Selection by band gap from crystals that contain barium

For 11 crystals that contain barium I look for a band gap of 5.184 eV, allowing 0.200 eV. The band gap is calculated in GPAW with SCAN, one candidate after another. Before these calculations I relaxed the crystal structures with a different method, r2SCAN. For every candidate I already have the mean atomic mass, as the following table shows.

```
candidate   structure  mean atomic mass (u)
BaGe2       CdI2 type                  94.2
BaZrAl2O6      P4/mmm                  37.9
BaSr2Cl6          P-6                  58.4
Ba2SrTi3O9     P4/mmm                  43.3
BaTiF6           R-3m                  37.4
BaSrHfTiO6       Pmm2                  54.7
BaSi2       CdI2 type                  64.5
BaSrZr2O6       I-42m                  50.3
BaAl2SnO6      P4/mmm                  40.6
BaBe2Sb2       I4/mmm                  79.8
Ba2CoWO6        Fm-3m                  61.3
```

For crystals that contain barium, earlier results show that a smaller band gap mostly comes with a higher mean atomic mass. This guides my choice among the candidates. Ba2SrTi3O9 comes first and gives 2.211 eV. Since the result lies below the target, I choose a candidate with a lower mean atomic mass. It is BaTiF6 (37.4 u), and the result is 5.043 eV. With this result the crystal matches the target, and I stop.